**Picking out one of the crystals of two elements by its mean nearest-neighbour distance**

The search covers 12 crystals of two elements, looking for a mean nearest-neighbour distance of 2.77 Å within 0.02 Å, and each candidate is calculated individually with MACE-MPA-0 in MACE. The table below gives the mean atomic mass of each candidate, which is already available.

```
candidate	mean atomic mass (u)
Ta5Ag3 (C2/m)	154
RhPb2 (I4/mcm)	172
TaW (C2/m)	182
FeGe (P6_3/mmc)	64
MnGa4 (Im-3m)	67
W5Te8 (C2/m)	149
CoW5 (Cmmm)	163
Zr8O13 (R-3)	45
TiCu (NiAs type)	56
ZrCr2 (cubic Laves)	65
AlCu3 (Cu3Au type)	54
NbAs2 (I4/mmm)	81
```

For crystals of two elements, earlier results show that the mean nearest-neighbour distance is mostly larger where the mean atomic mass is higher, so the search follows that trend.

The first candidate is W5Te8, and its mean nearest-neighbour distance comes out at 2.72 Å. As the result lies below the target, the search continues with CoW5, where the mean atomic mass is higher at 163 u, and obtains 2.67 Å. The result for CoW5 moved away from the target, against the rule of thumb, so the mean atomic mass is evidently not all that matters. The search continues regardless. Being too low, this calls for a candidate with a mean atomic mass that is higher. TaW, at 182 u, gives 2.78 Å. Since this meets the target value 2.77 Å, the search is finished.